Looking for a surface energy of 1.861 J/m² within 0.050 J/m² among 15 films that contain aluminium, calculating one candidate at a time with PET-MAD-S 1.6+D3(BJ) in UPET 0.3.1. For a start, here is the mean nearest-neighbour distance of each candidate from earlier calculations.

```
candidate         crystal structure    film  mean nearest-neighbour distance (Å)
Al2SbP(11-20)                   R3m   8.2 Å                               2.4193
AlSb(110)               zinc blende  19.8 Å                               2.6545
Al2In2BAs5(010)                  Cm   4.0 Å                               2.2851
AlInSbAs(11-20)                P3m1   8.6 Å                               2.5279
GaAlP2(11-20)                  P3m1   7.7 Å                               2.3161
Al2In2As3P(010)                  Cm   6.2 Å                               2.4433
YAlO3(11-20)                   R-3c   8.0 Å                               1.9275
Al2SiO5(001)                   Cmcm  13.6 Å                               1.7535
YAlN2(11-20)                   R-3m   8.0 Å                               2.0569
AlAgTe2(110)                  I-42d   8.8 Å                               2.6192
Al2BAsP2(100)                 I-4m2   3.6 Å                               2.0956
Al4GeO8(001)                   C2/m   7.6 Å                               1.7770
AlGa2As3(010)                Cmc2_1  10.4 Å                               2.4089
AlP(10-10)                 wurtzite   6.7 Å                               2.2886
Al3GaAsP3(11-20)                R3m   5.8 Å                               2.3398
```

For films that contain aluminium, past results show mean nearest-neighbour distance and surface energy mostly moving in opposite directions: a larger mean nearest-neighbour distance, a lower surface energy. That steers the search. First candidate: Al2In2As3P(010), with a surface energy of 0.898 J/m². Below target. Next is YAlO3(11-20), with a smaller mean nearest-neighbour distance (1.9275 Å). Result: 1.803 J/m². That falls short. Trying a smaller mean nearest-neighbour distance with Al4GeO8(001) (1.7770 Å) gives 1.776 J/m². That went the wrong way for Al4GeO8(001). Mean nearest-neighbour distance clearly isn't the whole story, but the search goes on. As the result falls short of the target, the search moves to a smaller mean nearest-neighbour distance. The next candidate, Al2SiO5(001) (1.7535 Å), yields 1.857 J/m². So this crystal is the one the search was after. Done after four runs.